Goal: find the pressure at which WMoO4 (Cm) has a lattice parameter b of 2.7857 Å (±0.0006 Å). All runs used PET-OMAD-S+D3(BJ) in UPET 0.3.1. Runs are only available at 0, 1, 2, 3 and 4 GPa.

Starting at 0 GPa: 2.7943 Å. So far the result is too high. Because pressure usually shortens the lattice parameters, the setting moves to 1 GPa, which gives 2.7907 Å.

The last two runs, joined by a straight line, put the target near 2.4 GPa. The closest available, 2 GPa, gives 2.7873 Å. Not far enough yet. Going further, to 3 GPa, gives 2.7843 Å. Neither 2 GPa nor 3 GPa gets within the tolerance of the target, although 2.7857 Å lies between their results and no setting exists between them. 3 GPa is closest with 2.7843 Å, and interpolating between the two gives about 2.5 GPa.